The question is at which pressure the mean nearest-neighbour distance of GaAlP2 (R3m) reaches 2.3277 Å, within 0.0020 Å. It is answered by revPBE+D3(BJ) calculations in CP2K 2026.2. Runs may be carried out at 0, 1.5, 3 and 6 GPa, and at no other settings.

A first run at 6 GPa gives 2.2948 Å.

Because pressure usually brings the atoms closer together, a value that is too low indicates on which side the next setting should lie. The setting 3 GPa was taken and yielded 2.3158 Å.

From a straight line through the last two results, the target is expected near 1.3 GPa. The run is made at 1.5 GPa and gives 2.3273 Å.

The target of 2.3277 Å is reached within the tolerance. No further settings were tried.